This entry records a search for the strain along [0001] under uniaxial stress that brings the volume per atom of NbB2 (P6/mmm) to 9.344 Å³, with a tolerance of 0.004 Å³. Each run uses rev-vdW-DF2 in CP2K. The settings open to calculation are limited to -1, -0.5, 0, +0.5 and +1 %.

The first run, at 0 %, gives 9.304 Å³. At this stage the result is too low. It is known that stretching a crystal usually gives it more volume, so the search moved to +0.5 %, which gave 9.326 Å³. A linear estimate from the last two runs puts the target at roughly +0.91 %. The closest setting available is +1 %, and it gives 9.346 Å³. The result is within the tolerance, and no further runs are needed.